The target is a volume per atom of 10.6 Å³ for YSc2Al2N5 (R3m), with a tolerance of 0.1 Å³. The pressure is varied, and each setting is calculated with CHGNet 0.3.0 in the chgnet package. Only the values 0, 1.5, 3 and 6 GPa can be sampled in the calculations.

At 0 GPa, the first run gives 11.0 Å³. The last value was too high. It is known that pressure lowers the volume per atom. This points to 3 GPa as the next setting. The run gave 10.8 Å³. The last two runs, joined by a straight line, point to about 6.0 GPa. At 6 GPa, the nearest available setting, the result is 10.6 Å³. The value is within the tolerance. No further runs are needed. The search took three runs.